The question here is which of 8 crystals of space group Imm2 that contain nitrogen has a minimum direct gap of 2.677 eV, within 0.020 eV. The minimum direct gap was calculated with rev-vdW-DF2 in VASP 6.6.1, for one candidate at a time. From earlier calculations, the volume per atom of each candidate is known. We list these values here.

```
candidate	volume per atom (Å³)
TaNbN2	10.93
AlB7N8	9.68
AlB3PN3	11.37
Al3B5N8	10.16
GaB7N8	9.77
AlB3SbN3	12.79
GaB3N4	10.50
AlB3AsN3	11.79
```

Among crystals of space group Imm2 that contain nitrogen, a larger volume per atom mostly goes with a smaller minimum direct gap, according to earlier results. This guides which candidate to try next.

For the first candidate, AlB3AsN3, the calculation yields a minimum direct gap of 2.085 eV. Too low a value calls for a smaller volume per atom. The next candidate is TaNbN2, at 10.93 Å³, and it gives 0.606 eV. Here the rule of thumb does not hold: TaNbN2 moves the result away from the target. Other factors besides the volume per atom evidently matter, and the search continues. Since the result is too low, we moved to a smaller volume per atom and calculated AlB7N8 (9.68 Å³), obtaining 2.673 eV. This crystal satisfies the target of 2.677 eV, which ends the search.